### Finding the biaxial strain in the (001) plane that gives In6AsP5 (C222) the wanted in-plane stress

Which biaxial strain in the (001) plane gives In6AsP5 (C222) an in-plane stress of 0.72 GPa, within 0.20 GPa? Calculations with GFN1-xTB in tblite will tell us. Our options for the calculation are -2.4, -1.2, +1.2 and +2.4 %. Any answer has to be one of these.

Starting with +2.4 %, the result is 1.67 GPa.

Here is the reasoning. The value is too high, and more stretching needs more tensile stress. Following that, we pick +1.2 % and get 0.85 GPa.

Close enough to 0.72 GPa, and the search ends after two runs.